The question here is at which strain along [1-100] under uniaxial stress the transverse strain of Zr2HfWF12 (R-3m) comes to 0.410 %, to within 0.080 %. Calculations with LDA in the unnamed code are used to find it. Only the following settings can be computed: -1.5, -0.75, +0.75 and +1.5 %.

We begin at +1.5 %, which gives −0.802 %. We know that a crystal that is stretched in one direction usually shrinks across it. With the current value too low, this points to +0.75 % as the next setting, and the run there gives −0.406 %. A linear estimate from the last two runs points to about −0.80 %. The nearest setting we can use is −0.75 %, and it gives 0.421 %. This is within the tolerance, so the search ends here.